# Step by step: reaching a chosen band gap in Li6BrF5 (P2/m) by changing the pressure

Here we search for the pressure that gives Li6BrF5 (P2/m) a band gap of 3.497 eV, with a tolerance of 0.030 eV, by running rev-vdW-DF2 calculations in CP2K. The geometry of each crystal comes from an earlier relaxation with PBE, a separate method. Runs are available at 0, 2, 4 and 6 GPa and at no other settings.

To begin, we try 0 GPa. The result is 3.038 eV. The value from the first run, made at the end of the range, is too low. The remaining settings all lie on one side, so 2 GPa comes next. It yields 3.285 eV. A linear estimate from the last two runs points to about 3.7 GPa. The nearest setting available is 4 GPa, and there the result is 3.491 eV. This is within the tolerance of the target, so the search ends here after three runs.